**Finding the share of B replaced by Al that gives BN (single layer) a target band gap**

To find the share of B replaced by Al at which BN (single layer) has a band gap of 3.478 eV (within 0.020 eV), I ran a series of r2SCAN calculations in VASP. The available settings are limited to 0, 25, 50, 75 and 100 %, so the answer has to be taken from among these.

At 50 %, the calculation gives 3.896 eV. Too high, but with only one run the direction is unknown. A run at 0 % gave 5.237 eV. Drawing a straight line through the two most recent points puts the target near 66 %, so the next run is at 75 %, the closest setting available, and it yields 3.524 eV. The last step went the right way but not far enough, so the next run was at 100 %, further on. It gave 3.470 eV. This agrees with 3.478 eV within the tolerance, so no further runs are needed. Exactly 3.478 eV would be expected at about 96.3 %, by interpolation between the runs.